To find which of 12 point defects in crystals that contain oxygen reaches a defect formation energy of 14.315 eV within 0.500 eV, the candidates are calculated one after another with UPET 0.3.1 at the PET-OMat-S+D3(BJ) level. The table below lists the outward shift of the neighbours of each candidate, taken from earlier calculations.

| candidate | crystal structure | defect | mean outward shift of neighbours (Å) |
|---|---|---|---|
| BaTiO3 | R3m | Ti vacancy, −1.6% biaxial strain in the (0001) plane, cell of 34 atoms | 0.25 |
| LiRuBi2O6 | R3 | Bi vacancy (site 1 of 2), cell of 29 atoms | 0.24 |
| Cu3BiSe2ClO8 | Pmmn | Cu vacancy (site 1 of 2), cell of 29 atoms | 0.15 |
| Al2O3 | R3m | Al vacancy (6-fold site), cell of 34 atoms | 0.23 |
| LiInO2 | P4/nmm | Li-on-In antisite, +1.5% biaxial strain in the (001) plane, cell of 32 atoms | -0.02 |
| Ba2ZrTiO6 | Fm-3m | Ti vacancy, cell of 39 atoms | 0.11 |
| MgZnCdO3 | P3m1 | Mg vacancy, cell of 23 atoms | 0.22 |
| La3SO3 | R-3 | S vacancy, cell of 27 atoms | -0.01 |
| LuTaO4 | P2/c | Lu vacancy, cell of 23 atoms | 0.25 |
| RbNbO3 | P4mm | Rb vacancy, cell of 29 atoms | 0.06 |
| SiGeSn2O8 | P2/m | Si-on-Ge antisite, cell of 48 atoms | -0.09 |
| ZnCO3 | R-3c | Zn vacancy, cell of 39 atoms | 0.13 |

The choice of candidates was guided by earlier results for point defects in crystals that contain oxygen, in which a larger outward shift of the neighbours is mostly accompanied by a higher defect formation energy. Beginning with the Li-on-In antisite in LiInO2, one obtains a defect formation energy of 2.387 eV. Too low a result leads next to the Al vacancy in Al2O3, whose outward shift of the neighbours of 0.23 Å is larger, and the calculation gives 11.489 eV. Because the last value is too low, the Ti vacancy in BaTiO3 is chosen next for its larger outward shift of the neighbours of 0.25 Å, yielding 13.996 eV. As this result meets the target within the tolerance, this crystal is the one being looked for, and the search was complete after three runs.